This entry records the search for a crystal, among 13 crystals of space group P3m1, with a band gap of 1.7 eV, within 0.2 eV. The band gap is calculated with HSE06@PBE in GPAW, one candidate at a time. Relaxation of the crystal structures had been carried out beforehand with PBE. The table below gives the known mean atomic mass for every candidate.

```
candidate,mean atomic mass (u)
Al3As2P,44
MgZn3Se2S2,55
ZrSi3O8,25
Ge2SnTe2Se,100
Ga2InN3,49
MgZnCd2O4,47
AlGaBAs3,55
La3LuO6,69
YAl4BN6,24
Mg2Pb4SeS5,93
Al3Ga3As5P,58
BeCdHgTe3,117
Zn6Te2SeS3,69
```

In earlier results for crystals of space group P3m1, those with a higher mean atomic mass have, for the most part, a smaller band gap. The selection of candidates takes this into account.

1. The initial calculation, for Ge2SnTe2Se, returns 0.8 eV.
2. With the value too low, Mg2Pb4SeS5 is chosen next for its lower mean atomic mass of 93 u. The calculation returns 1.9 eV.

This crystal therefore meets the target of 1.7 eV within the tolerance and is the one sought.